The workflow varies the share of As replaced by P for VCrAs2 (Pmc2_1). It stops when the calculated lattice parameter c is within 0.0040 Å of 5.6421 Å. All runs use PBEsol in the unnamed code. The available settings are limited to 0, 6.25, 12.5 and 25 %.

Run one uses 25 %. It yields 5.5880 Å.

The first run used the setting at one end of the range, and its value is too low. Only settings on one side of it remain. The next run uses 12.5 %. It gives 5.6224 Å.

The last two results define a straight line. This line meets the target at about 5.3 %. The next run uses the nearest setting, 6.25 %, and gives 5.6446 Å.

This meets the tolerance. The workflow ends the search.

The table below lists all runs described above, in the order in which they were made.

```
share replaced (%)	c (Å)
25	5.5880
12.5	5.6224
6.25	5.6446
```